Problem: at which pressure does the mean nearest-neighbour distance of TaNb3S8 (Imm2) reach 2.4657 Å, to within 0.0009 Å? This is answered by calculations with rev-vdW-DF2 in VASP 6.6.1. Only 0, 1.5, 3 and 4.5 GPa may be used as settings for the runs.

A first calculation at 0 GPa yields 2.4725 Å. At present the value is too high. It is known that pressure usually brings the atoms closer together, so the search moves to 3 GPa. This gives 2.4603 Å. A linear estimate from the last two runs puts the target near 1.7 GPa. We take the closest setting, 1.5 GPa, and obtain 2.4662 Å. That lies within the tolerance, and the search is complete after three runs.